### Search among crystals that contain calcium for a chosen band gap

Among 13 crystals that contain calcium, which has a band gap of 1.5 eV, within 0.2 eV? To find out, we calculated the band gap of one candidate at a time with PBE0@PBE in GPAW 26.7.0. We did not relax the structures again. They had already been relaxed with PBE. The mean atomic mass of every candidate is known in advance and is listed below.

| candidate | mean atomic mass (u) |
|---|---|
| BaCaZr2O6 (P4/mmm) | 46 |
| CaCO3 (Pnma) | 20 |
| CaLaAlO4 (I4mm) | 39 |
| Ca2SbPO6 (Fm-3m) | 33 |
| Ca3PbF8 (Pm-3m) | 40 |
| CaHgPbSe3 (P-6) | 114 |
| CaMgF4 (Cmc2_1) | 23 |
| CaHf2SnO6 (Amm2) | 61 |
| CaBi2O4 (Cmcm) | 75 |
| CaAgOF (P4/nmm) | 46 |
| Sr2CaMoO6 (Fm-3m) | 41 |
| CaMg2N2 (P-3m1) | 23 |
| Ca2Pt3O8 (R-3m) | 61 |

Earlier results for crystals that contain calcium show that those with a higher mean atomic mass mostly have a smaller band gap. We use this to guide the choice of candidates.

The first candidate is Ca2Pt3O8, whose band gap comes out as 3.5 eV.

This is too high, so the next candidate should have a higher mean atomic mass. We chose CaBi2O4, with a mean atomic mass of 75 u, which gives 2.6 eV.

The value lies above the target. A crystal with a higher mean atomic mass is therefore next: CaHgPbSe3, whose mean atomic mass is 114 u. It gives 1.4 eV.

That matches the target of 1.5 eV, so this is the crystal sought, found after three runs.